Among 11 crystals of space group P-3m1, the search looks for a maximum zone-centre phonon frequency without LO shift of 494 cm⁻¹, allowing 20 cm⁻¹. Each candidate is calculated separately with PBEsol in Quantum ESPRESSO 7.5. Each candidate has a bulk modulus from earlier calculations. These are listed below.

```
candidate	bulk modulus (GPa)
SrMg2N2	99.4
Ba2CaF6	65.8
MgCd2F6	107.4
Pb6SeS5	59.2
KAu3Se2	18.3
Y2O3	151.3
Sn2PbSe2S	57.4
CsKBr2	13.7
ScIn2N3	190.5
Al2GaInO6	205.2
NaLi2LaBi2	37.2
```

Among crystals of space group P-3m1, a higher bulk modulus has mostly gone with a higher maximum zone-centre phonon frequency without LO shift in earlier results. The search uses this as a guide.

First, KAu3Se2 is calculated. Result: 247 cm⁻¹. The value is too low. The candidate MgCd2F6 has a higher bulk modulus, 107.4 GPa, and its result is 442 cm⁻¹. Linear estimate from the last two results: a bulk modulus of about 131.2 GPa. The closest remaining candidate is Y2O3, at 151.3 GPa. Result: 503 cm⁻¹. This crystal is the one sought, and the search stops after three runs.